### Dependence of the band gap of Sc2TaNbO8 (Pnc2) on the biaxial strain in the (001) plane

Calculations with HSE06, performed in VASP 6.6.1, are used to find the biaxial strain in the (001) plane at which Sc2TaNbO8 (Pnc2) has a band gap of 4.435 eV, allowing a deviation of 0.010 eV. Before these calculations, the structures had been relaxed with r2SCAN. Calculations are available only at the settings -1.2, 0, +1.2 and +2.4 %.

Starting at 0 %, the calculation produces 4.508 eV. A second point is needed, as the value is too high but one run cannot show which way to go. At +1.2 %, the result is 4.432 eV.

The result falls within the tolerance, which ends the search after two runs. Between the runs, an interpolated estimate gives about +1.15 % as the setting for exactly 4.435 eV.